We want to know at which biaxial strain in the (100) plane the Fermi velocity of AlCuPt2 (P4/mmm) reaches 5.721 ×10⁵ m/s, within 0.020 ×10⁵ m/s. We answer this with PBE calculations in FLEUR MaX-R8.1. Runs are available at -1, -0.5, 0, +0.5 and +1 % and at no other settings.

At +0.5 %, the starting point, the calculation yields 5.756 ×10⁵ m/s. The result is higher than wanted. Which way to move is not yet known from one run, so the next calculation is at 0 %. It gives 5.852 ×10⁵ m/s. The last step went the wrong way, so the next run is at +1 %, on the other side. It gives 5.667 ×10⁵ m/s. The target of 5.721 ×10⁵ m/s is bracketed by the results of the adjacent settings +0.5 % and +1 %, and neither result lies within the tolerance. This ends the search without a match. The best available is +0.5 %, with 5.756 ×10⁵ m/s, while a straight line between the two results gives about +0.70 % as the setting that would reach the target.